### Tuning the minimum optical phonon frequency of SnP (I4mm) by biaxial strain in the (001) plane

The study seeks the biaxial strain in the (001) plane at which SnP (I4mm) has a minimum optical phonon frequency of 209.92 cm⁻¹, within 3.00 cm⁻¹. We run PET-MAD-S 1.6 in UPET to find it. Runs are available at -3, -2, -1 and 0 % and at no other setting.

At -2 %, the first calculation yields 233.33 cm⁻¹. The result is too high. One point does not fix the direction, so we test -1 %, which yields 219.29 cm⁻¹. A straight line through the last two runs reaches the target at about -0.3 %. The nearest available setting, 0 %, gives 204.78 cm⁻¹. The search ends without a suitable setting. The target of 209.92 cm⁻¹ lies between the results for -1 % and 0 %, which are neighbours, but neither falls within the tolerance. The closest is 0 %, with 204.78 cm⁻¹, and a straight line between the two results reaches the target at about -0.4 %.